Search among crystals that contain aluminium for a target effective hole mass

This section records a search among 11 crystals that contain aluminium for one with an effective hole mass of 0.14 mₑ, within 0.02 mₑ. Each candidate was calculated in turn with PBEsol in VASP. Earlier calculations give the band gap of all candidates, as listed below.

| candidate | structure | band gap (eV) |
|---|---|---|
| AlGa6InO12 | P1 | 2.1 |
| Sc4Al3GaIn2N10 | Cm | 0.9 |
| AlGa6As7 | R3m | 0.5 |
| AlGa2AsP2 | I-4m2 | 1.3 |
| NbAlPb2O6 | Amm2 | 1.3 |
| AlGa2AsP2 | Cm | 1.4 |
| AlGa3Ag4Se8 | C2 | 0.4 |
| AlGaIn3P5 | Cm | 1.1 |
| Al3InS4 | Pm | 1.7 |
| Al3InSb2P2 | Fmm2 | 0.4 |
| AlGaAg2Se4 | I-4 | 0.6 |

For crystals that contain aluminium, earlier results indicate that a larger band gap mostly goes with a larger effective hole mass, and I chose the candidates with this in mind. A first run for AlGa6InO12 gives 3.64 mₑ. That is too high, so I turned next to a crystal with a smaller band gap: AlGa3Ag4Se8, whose band gap is 0.4 eV. It gives 0.15 mₑ. So this is the crystal that the search was meant to find, reached after two runs.